To find out at which biaxial strain in the (001) plane the density of Bi3SbTe6 (Pm) equals 7.68 g/cm³ within 0.02 g/cm³, a series of SevenNet-0+D3(BJ) runs was made in SevenNet 0.13.0. Runs exist for -1.5, 0, +1.5 and +3 % and for no other settings.

At −1.5 %, the first result is 7.71 g/cm³.

The value so far is too high. Since stretching a crystal usually lowers its density, the next setting to try is 0 %, which gives 7.62 g/cm³. Between the neighbouring settings −1.5 % and 0 % the result passes the target of 7.68 g/cm³, but both miss it by more than the tolerance. So no setting fits. The closest one is −1.5 %, with 7.71 g/cm³, and a straight line between the two results crosses the target at about −1.0 %.